Locating the biaxial strain in the (100) plane at which Ba2TiSnO6 (P4/mmm) reaches a target density

We want to find the biaxial strain in the (100) plane at which Ba2TiSnO6 (P4/mmm) has a density of 6.615 g/cm³, give or take 0.010 g/cm³. The runs use PBE in VASP. Only the settings -2.4, -1.6, -0.8 and 0 % can be computed, and the search is restricted to these values.

A first run at −1.6 % yields 6.548 g/cm³.

The result so far is too low, and stretching a crystal usually lowers its density. On that basis the search continues with −2.4 %, which returns 6.615 g/cm³. This is within the tolerance, so the search ends here.